At which biaxial strain in its plane does the film height of ZrSnTe4 (single layer) come to 3.515 Å, within 0.006 Å? Calculations with PET-OMat-S in UPET answer this. Runs are possible at 0, +1, +2 and +3 % and at no other setting.

A first run at 0 % gives 3.554 Å. The starting setting sat at the edge of what is available, and the value it produced is too high. That leaves only settings on one side. Running +1 % next gives 3.515 Å. That is within the accepted range of the target, so the search finishes here.